# Candidates from crystals that contain mercury with a prescribed minimum optical phonon frequency

We sought, among 11 crystals that contain mercury, a crystal with a minimum optical phonon frequency of 27.60 cm⁻¹, within 1.00 cm⁻¹. The minimum optical phonon frequency was calculated for one candidate at a time with Stillinger-Weber in LAMMPS.

The candidates and their known mean atomic mass are as follows.

\begin{tabular}{lrr}
\hline
candidate & structure & mean atomic mass (u) \\
\hline
ZnCd2Hg2S5 & Cm & 85.2 \\
ZnCdHg2Te4 & P-42m & 136.2 \\
Cd3Hg3Se5S & P3m1 & 113.8 \\
Hg6Te3SeS2 & Cm & 144.1 \\
Hg5Te4Se & Imm2 & 159.2 \\
CdHg6Te4Se3 & R3m & 147.4 \\
Cd7HgSe2S6 & Cm & 83.6 \\
CdHg4S5 & I-4m2 & 107.5 \\
CdHg2Te3 & P3m1 & 149.4 \\
ZnCd2Hg3Te6 & P3m1 & 138.1 \\
ZnCdHg2Te4 & Pmm2 & 136.2 \\
\hline
\end{tabular}

For crystals that contain mercury, earlier calculations indicate that the minimum optical phonon frequency is mostly lower where the mean atomic mass is higher. This relation informed the order in which candidates were examined.

For ZnCd2Hg3Te6, taken first, the result is 20.03 cm⁻¹.

The value lies below the target. The next candidate, Cd3Hg3Se5S, has a lower mean atomic mass of 113.8 u and yields 26.96 cm⁻¹.

This crystal is therefore the one sought, and the search ends here.